Finding the biaxial strain in the (0001) plane that gives AlN (wurtzite) the wanted density

This entry tracks the search for the biaxial strain in the (0001) plane that brings the density of AlN (wurtzite) to 3.20 g/cm³, within 0.01 g/cm³, using PET-OMAD-S calculations in UPET 0.3.1. Runs exist for -2, -1, 0, +1 and +2 % and for no other settings.

A first calculation at 0 % comes out at 3.25 g/cm³. So far the result is too high. We know that stretching a crystal usually lowers its density, so the search moves to +2 %. That run gives 3.17 g/cm³. Going by a straight line through the last two runs, the target should be at about +1.2 %. Running at the nearest setting, +1 %, gives 3.21 g/cm³. That result is within the tolerance, which ends the search.

Below is every run from this entry, sorted by when it was made.

| strain (%) | density (g/cm³) |
|---|---|
| 0 | 3.25 |
| 2 | 3.17 |
| 1 | 3.21 |